Sought: the share of Ga replaced by Al at which the maximum zone-centre vibration frequency of Ga2O3 (C2/m) reaches 740.53 cm⁻¹, within 7.00 cm⁻¹. This is answered by calculations with SevenNet-0 in SevenNet 0.13.0. Runs are restricted to the settings 0, 25, 50, 75 and 100 %.

At 50 %, the first result is 759.35 cm⁻¹. Too high. Since one run does not show which way to go, 25 % is tried next and gives 721.96 cm⁻¹. The results of 25 % and 50 %, two neighbouring settings, lie on either side of 740.53 cm⁻¹. Neither is within the tolerance, so no setting is found. The nearer result is that of 25 %, 721.96 cm⁻¹. Interpolating linearly gives an estimate of about 37 %.